Matching a target lattice parameter c in Ge11Sn5 (Pm) by varying the share of Sn replaced by Si

This search looks for the share of Sn replaced by Si that brings the lattice parameter c of Ge11Sn5 (Pm) to 13.1624 Å, with a tolerance of 0.0400 Å, using r2SCAN calculations run in GPAW. Only the settings 0, 40, 60, 80 and 100 % were available for the runs.

Starting at 40 %, we obtain 13.4897 Å. That result is too high. To see which direction lowers it, a second run is made at 0 %, giving 13.8197 Å.

A straight line through the last two runs reaches the target at about 80 %. The nearest available setting is 80 %, which gives 13.1508 Å. The search is therefore complete after three runs.